# Screening crystals of the Cu3Au type for a given elastic constant C11

The question is which of 10 crystals of the Cu3Au type reaches an elastic constant C11 of 181.62 GPa, with a tolerance of 10.00 GPa. MACE-MPA-0 calculations in MACE 0.3.16 test one candidate at a time.

The table lists the mean nearest-neighbour distance for each candidate, taken from earlier calculations.

| candidate | mean nearest-neighbour distance (Å) |
|---|---|
| Ni3Pd | 2.579 |
| CaPb3 | 3.501 |
| SrSn3 | 3.448 |
| MnPd3 | 2.792 |
| Ti3Zn | 2.838 |
| Al3Fe | 2.704 |
| VRh3 | 2.701 |
| Cs3Sr | 5.140 |
| MnPt3 | 2.778 |
| MnNi3 | 2.529 |

Earlier results for crystals of the Cu3Au type link mean nearest-neighbour distance and elastic constant C11: where the mean nearest-neighbour distance is larger, the elastic constant C11 is mostly lower. This rule guides the search.

1. The search starts with VRh3, which gives 410.77 GPa.
2. Since the value is too high, CaPb3 follows, with its larger mean nearest-neighbour distance of 3.501 Å. The result is 50.20 GPa.
3. A straight line through the last two results puts the target at a mean nearest-neighbour distance of about 3.209 Å. Of those left, SrSn3 comes nearest (3.448 Å), and it gives 53.34 GPa.
4. Too low, so the search moves to a smaller mean nearest-neighbour distance. Al3Fe, at 2.704 Å, gives 182.53 GPa.

It is therefore the crystal that was sought, and no further candidates need checking.